On the dependence of the density of GaIn7As4P4 (Pmm2) on biaxial strain in the (001) plane

At which biaxial strain in the (001) plane does the density of GaIn7As4P4 (Pmm2) reach 4.905 g/cm³, within 0.005 g/cm³? Calculations with PBE in VASP 6.6.1 are used to answer this. Calculations are available at -0.8, 0, +0.8 and +1.6 % and at no other settings.

We begin at 0 %, where the calculation yields 4.939 g/cm³. The value so far is too high. Since stretching a crystal usually lowers its density, the next setting is +0.8 %, which gives 4.906 g/cm³. Since this falls within the tolerance, the search is complete.